For AlCr2C (P6_3/mmc), we look for the pressure at which the shortest interatomic distance equals 1.935 Å to within 0.001 Å. Each run uses PBEsol in the unnamed code. Calculations can be done at -2, -1, 0, 0.3, 0.7, 1.5, 3, 5, 7.5 and 10 GPa only, which sets the resolution of the answer.

A first run at 0.3 GPa yields 1.940 Å. So far the result is too high. It is known that pressure usually brings the atoms closer together. This points to 1.5 GPa as the next setting, which yields 1.938 Å. A straight line through the last two runs reaches the target at about 3.30 GPa. The nearest available setting is 3 GPa, which gives 1.935 Å. That meets the target of 1.935 Å within the tolerance. The search ends after three runs.